Task: find the biaxial strain in the (0001) plane at which the Poisson's ratio of SrGaGeH (P3m1) reaches 0.1475, within 0.0020. Calculations with PBEsol in Quantum ESPRESSO answer this. The available settings are 0, +1, +2 and +3 %, and nothing in between can be run.

Starting at 0 % yields 0.1793. Already at an end of the range, the first run gave a value that is too high. That leaves settings on one side only. Next is +2 %, which gives 0.1587. By a linear estimate, the target lies near +3.1 %. The next run uses the nearest setting, +3 %, and returns 0.1489. That meets the target: +3 %, with 0.1489, after three runs.